# Identifying, among crystals that contain tin, a crystal with a specified minimum direct gap

The search covers 8 crystals that contain tin, of which one with a minimum direct gap of 0.67 eV, to within 0.06 eV, is required. Each candidate is calculated individually with RPBE+D3 in GPAW. The mean atomic mass of each candidate, already known, is listed in the following table.

| candidate | structure | mean atomic mass (u) |
|---|---|---|
| SiSnC2 | P3m1 | 43 |
| SnPbAsP | R3m | 108 |
| Si2SnC3 | P3m1 | 35 |
| SnPbSbP | R3m | 120 |
| SiSnC2 | R3m | 43 |
| SnPbP2 | P3m1 | 97 |
| SnSe2 | P6_3mc | 92 |
| KLaSn2O6 | P4/mmm | 51 |

Among crystals that contain tin, a higher mean atomic mass has in earlier results mostly gone together with a smaller minimum direct gap. The search draws on this tendency.

The search begins with KLaSn2O6, whose minimum direct gap is calculated to be 1.79 eV.

This result is too high, so a crystal with a higher mean atomic mass is taken next: SnPbAsP, with a mean atomic mass of 108 u. It gives 0.70 eV.

The result matches the target of 0.67 eV, so this crystal is the one sought.